Locating a target formation energy among crystals that contain niobium

This search covers 12 crystals that contain niobium, and the aim is a formation energy of -1.2239 eV/atom within 0.1000 eV/atom. Candidates are calculated one by one with r2SCAN in VASP. Each candidate's mean nearest-neighbour distance, known from earlier calculations, appears in the following table.

```
candidate   structure  mean nearest-neighbour distance (Å)
Ta2NbCN2        P-6m2                                2.239
Ta4NbMo3C4         Pm                                2.150
Ba3Nb2SnO9   P6_3/mmc                                2.160
ZrHf2Nb          Pmm2                                2.984
NbSiO4         I4_1md                                1.798
YTaNbInO8          P2                                1.964
ZrNbO4           Pmmm                                2.056
Li2NbBiO6       Fm-3m                                2.144
ScNbO4          P-4m2                                2.010
Hf2Nb3C2N3       Imm2                                2.223
TiTa2NbO8        Cmmm                                2.005
TaNb3As2N2         Cm                                2.346
```

In earlier results for crystals that contain niobium, the formation energy is mostly higher where the mean nearest-neighbour distance is larger. This is used to choose the next candidate. Starting with YTaNbInO8, the calculation gives -3.0649 eV/atom. Too low. Next comes TaNb3As2N2, whose mean nearest-neighbour distance is larger, at 2.346 Å, and its result is -0.7974 eV/atom. From a linear estimate through the last two results, the target lies near a mean nearest-neighbour distance of 2.274 Å. The closest remaining candidate is Ta2NbCN2, at 2.239 Å, which gives -0.9959 eV/atom. Linear estimation from the last two results suggests a mean nearest-neighbour distance of about 2.116 Å. With 2.144 Å, Li2NbBiO6 is the nearest candidate left. It yields -1.8543 eV/atom. The last two results, joined by a straight line, point to a mean nearest-neighbour distance near 2.214 Å. Next is Hf2Nb3C2N3, whose mean nearest-neighbour distance of 2.223 Å is closest, and it gives -1.2649 eV/atom. With this result, the crystal sought has been found.